For CdTe (zinc blende), the question is which strain along [001] under uniaxial stress brings the minimum direct gap to 0.590 eV, within 0.004 eV. This is answered by calculations with WC in FLEUR. Relaxation of the crystal structures had been carried out earlier, with PBEsol. Runs are limited to 0, +1.2, +2.4 and +3.6 %, and no intermediate settings are available.

The first run, at 0 %, gives 0.643 eV. At the extreme setting used first, the value was too high. Settings on one side are therefore the only ones left, and +2.4 % was tried next. It gave 0.588 eV. The result is within the tolerance of the target value, so no further runs are needed.